Which of 11 crystals that contain gold has a basal-plane phonon-limited resistivity at 300 K of 13.6 μΩ cm, within 0.2 μΩ cm? We calculate the basal-plane phonon-limited resistivity at 300 K for one candidate at a time with r2SCAN in the unnamed code. The table below collects the Fermi velocity of the candidates from earlier calculations.

| candidate | structure | mean Fermi velocity (×10⁵ m/s) |
|---|---|---|
| ZrAu | P4/nmm | 4.912 |
| InNiAu2 | P4/mmm | 5.599 |
| NiAuPdSn | P3m1 | 5.115 |
| InAu2Pd | P4/mmm | 7.495 |
| NiAuSnSb | P3m1 | 7.348 |
| NaAu2 | P6/mmm | 13.468 |
| AuPt3 | I4/mmm | 3.229 |
| NbAu3 | P4/mmm | 6.282 |
| CoAuSn2 | P-3m1 | 6.544 |
| ScAu2 | I4/mmm | 6.038 |
| InAuPd2 | P4/mmm | 6.420 |

Among crystals that contain gold, a higher Fermi velocity mostly goes with a lower basal-plane phonon-limited resistivity at 300 K, according to earlier results. The search uses this to choose among the candidates. First, we calculate NaAu2 and obtain 6.4 μΩ cm. This is too low, so the next candidate has a lower Fermi velocity: NiAuSnSb, at 7.348 ×10⁵ m/s. It gives 10.9 μΩ cm. A linear estimate from the last two results points to a Fermi velocity near 3.676 ×10⁵ m/s. The closest remaining candidate is AuPt3, at 3.229 ×10⁵ m/s, and it yields 13.7 μΩ cm. With this result, the crystal matches the target, and the search finishes.